Tuning the density of BaAl4 (I4/mmm) by pressure

The target is a density of 3.532 g/cm³ for BaAl4 (I4/mmm), with a tolerance of 0.020 g/cm³. We vary the pressure and compute each setting with PBEsol in VASP. Runs are possible only at 0, 2, 4 and 6 GPa, and the search therefore stays within this set.

We begin with a run at 2 GPa. It gives 3.656 g/cm³.

The current value is too high. Since pressure raises the density, the search moves to 0 GPa, which gives 3.533 g/cm³. That meets the tolerance, so no further run is needed.